## Search over biaxial strain in the (100) plane for a chosen band gap of BaSrF4 (P4/mmm)

Which biaxial strain in the (100) plane gives BaSrF4 (P4/mmm) a band gap of 6.347 eV, within 0.008 eV? Each run is a PBE+D3(BJ) calculation in CP2K 2026.2. Only the settings -1, 0, +1 and +2 % are open for runs.

At 0 % the calculation gives 6.460 eV.

This is too high, but one point gives no direction. Trying +1 %, which gives 6.410 eV.

From a linear estimate, the target lies at about +2.3 %. Running the nearest setting, +2 %: 6.347 eV.

This is within the tolerance, so the search ends.